**How thickness of a film with (11-20) faces controls the surface energy of ScAlN2 (P3m1)**

The task: find the thickness of a film with (11-20) faces at which the surface energy of ScAlN2 (P3m1) comes to 1.395 J/m², within 0.010 J/m². The runs use PET-OMat-S in UPET. Each run must use one of the listed settings. These are 5, 6.7, 8.3 and 10 Å.

The first run, at 8.3 Å, gives 1.371 J/m². The result is too low. One run says nothing about direction. So 6.7 Å is tried. The result is 1.396 J/m². Close enough. The target of 1.395 J/m² is reached, and the search ends after two runs.